For Ag2Au3Sn (C2/m), the aim is a volume per atom of 17.4 Å³, within 0.1 Å³. The question is what biaxial strain in the (001) plane gets there, and LDA calculations in SIESTA 5.4.2 answer it. The search is confined to -2.4, -1.2, 0, +1.2 and +2.4 %, as these are the only settings at which runs can be made.

A first calculation is made at 0 %. It returns 17.6 Å³. It is well established that stretching a crystal usually gives it more volume. Given that the current value is too high, −1.2 % is the natural next choice, and it yields 17.4 Å³. That meets the target within the tolerance, so no further runs are needed.